The question was which of 9 crystals of three elements came to a minimum direct gap of 1.32 eV, within 0.08 eV. Candidates were calculated one after the other with PBEsol in GPAW. The formation energy of each candidate was already known from earlier calculations:

| candidate | structure | formation energy (eV/atom) |
|---|---|---|
| La2WO6 | Ccce | -3.049 |
| Li3AuSe2 | Cmme | -0.722 |
| CaTiO3 | I4/mcm | -3.214 |
| Cd2SeS | Pmn2_1 | -0.599 |
| Rb4TiSe4 | P-43m | -1.164 |
| ScIn2N3 | P3m1 | -0.564 |
| NbCu3Te4 | P-43m | -0.260 |
| Cd7HgTe8 | Cm | -0.348 |
| NaSbS2 | C2/m | -0.704 |

Guide for the choice: in earlier results for crystals of three elements, those with a higher formation energy mostly had a smaller minimum direct gap.

1. First candidate: NaSbS2. Its minimum direct gap came out as 0.23 eV.
2. Below target, so the search went to Rb4TiSe4, whose formation energy of -1.164 eV/atom is lower. Result: 2.26 eV.
3. Fitting a straight line to the last two results pointed to a formation energy of about -0.951 eV/atom. Next was Li3AuSe2, with -0.722 eV/atom, the nearest available. Result: 1.33 eV.

That matched the target of 1.32 eV within the tolerance, and the search among crystals stopped here.